## Which of the crystals that contain magnesium has the wanted band gap?

Using PBE0 in VASP, we search 14 crystals that contain magnesium for one with a band gap of 2.183 eV, allowing a deviation of 0.200 eV. Candidates are calculated one at a time. Before these calculations, the structures had been relaxed with another method, PBEsol. Before the search begins, the mean atomic mass is known for every candidate. The table lists these values.

```
candidate	mean atomic mass (u)
MgO (zinc blende)	20.2
Mg3Cd3As4 (P-42m)	71.0
Mg3ZnO4 (P3m1)	25.3
Mg3ZnO4 (R-3m)	25.3
Na4Mg2Se3S (Fmm2)	41.0
MgPbSeS (R3m)	85.6
MgBe2N2 (P-3m1)	14.1
Mg2Pb2TeSe3 (R3m)	103.4
Na2MgSe2 (Ibam)	45.6
Mg3Sb2 (P-3m1)	63.3
MgZnCd2Se4 (P3m1)	78.8
Mg3SiGe2N6 (P31m)	27.5
MgZn2CdS4 (Cm)	49.5
MgZn2Cd2HgO6 (Cm)	56.4
```

For crystals that contain magnesium, a higher mean atomic mass has mostly gone together with a smaller band gap in earlier results, and this helps us decide which candidate to try. The first candidate is Na2MgSe2, with a band gap of 3.796 eV. That is too high. Moving to a higher mean atomic mass, we take Mg3Cd3As4, whose mean atomic mass is 71.0 u. Its result is 1.159 eV. The linear estimate from the last two results is a mean atomic mass of about 61.1 u. The closest remaining candidate is Mg3Sb2, with 63.3 u, and it yields 1.238 eV. The value lies below the target. We therefore choose a crystal with a lower mean atomic mass, namely MgZn2CdS4 (49.5 u), which gives 3.889 eV. From a linear estimate, a mean atomic mass of about 58.4 u should hit the target. Of the remaining crystals, MgZn2Cd2HgO6 is closest at 56.4 u, and its result is 2.064 eV. Since this is close enough to 2.183 eV, we have found the crystal and stop here after five runs.